## Screening films that contain arsenic for a target electron affinity

We go through 12 films that contain arsenic one at a time, computing the electron affinity with HSE06 in the unnamed plane-wave code, until one lands within 0.1 eV of 2.5 eV.

For each candidate, the mean nearest-neighbour distance is already known from earlier calculations. The table collects these values.

```
candidate,crystal structure,film,mean nearest-neighbour distance (Å)
Sr2ZnAsP(110),Cmc2_1,12.2 Å,2.637
ZnInAsSe(11-20),R3m,4.2 Å,2.453
Mn2As2O7(110),C2/m,15.7 Å,1.756
Zn2GeSnAs4(100),I-4,11.5 Å,2.451
ZnInAsTe(11-20),R3m,4.3 Å,2.507
SrMg2As2(11-20),P-3m1,4.4 Å,2.679
Ba2MgAs2(100),Cmc2_1,9.1 Å,2.850
GaAlAs2(110),I-42d,6.0 Å,2.442
In4AsP3(11-20),P3m1,4.2 Å,2.498
Ag3AsS4(100),Pmn2_1,11.6 Å,2.300
BaMg2As2(11-20),P-3m1,8.9 Å,2.750
ZnAl4As4Se(11-20),R3m,8.0 Å,2.414
```

For films that contain arsenic, earlier results link a larger mean nearest-neighbour distance to a smaller electron affinity in most cases. That guides which candidate comes next.

Starting candidate ZnInAsSe(11-20). Result: 3.3 eV.

We need a lower value and turn to SrMg2As2(11-20), with a larger mean nearest-neighbour distance of 2.679 Å. It returns 2.7 eV.

From the last two results, a straight line places the target at a mean nearest-neighbour distance of about 2.754 Å. BaMg2As2(11-20), with 2.750 Å, lies closest and yields 2.5 eV.

That matches 2.5 eV, and the search ends with this crystal after three runs.